### Biaxial strain in the (11-20) plane required for a target mean nearest-neighbour distance in Zn3HgTe4 (P3m1)

Calculations with r2SCAN in VASP 6.6.1 determine the biaxial strain in the (11-20) plane at which the mean nearest-neighbour distance of Zn3HgTe4 (P3m1) comes to 2.709 Å, within 0.003 Å. Runs are available only at -1.5, 0, +1.5 and +3 %.

The run at 0 % comes first and gives 2.672 Å. It is known that stretching a crystal usually moves its atoms apart. The value so far being too low, +3 % was chosen next and gave 2.708 Å. The target of 2.709 Å is met within the tolerance, and the search is complete.